## Finding the pressure at which Al2PN (P3m1) reaches a target lattice parameter c

The question here is the pressure at which the lattice parameter c of Al2PN (P3m1) comes to 17.07 Å, within 0.01 Å. It is answered by calculations with LDA in VASP. Calculations can be done at 0, 1.5, 3, 4.5 and 6 GPa and at no other setting.

The search begins at 0 GPa, with a result of 17.12 Å.

It is known that pressure usually shortens the lattice parameters. With the current value too high, the search continues at 1.5 GPa, which yields 17.07 Å.

This agrees with 17.07 Å to within the tolerance, and the search is complete.